Sought: a crystal among 8 crystals with the cubic Laves structure that contain cobalt with an elastic constant C12 of 95.66 GPa, to within 2.00 GPa. Calculations use PET-OMat-S in UPET 0.3.1, one candidate after another.

Each candidate's mean nearest-neighbour distance is known from earlier calculations and appears in the following table.

| candidate | mean nearest-neighbour distance (Å) |
|---|---|
| NbCo2 | 2.51 |
| MnCo2 | 2.49 |
| SrCo2 | 2.79 |
| ScCo2 | 2.58 |
| Co2Mo | 2.47 |
| TaCo2 | 2.51 |
| HfCo2 | 2.57 |
| Co2W | 2.47 |

Earlier results for crystals with the cubic Laves structure that contain cobalt show that those with a larger mean nearest-neighbour distance mostly have a lower elastic constant C12, and this guides the choice.

Calculated first, NbCo2 gives an elastic constant C12 of 140.82 GPa. The result is too high. Next is ScCo2, whose mean nearest-neighbour distance is larger at 2.58 Å, and it gives 94.43 GPa. This crystal is the one that was looked for, so the search ends here.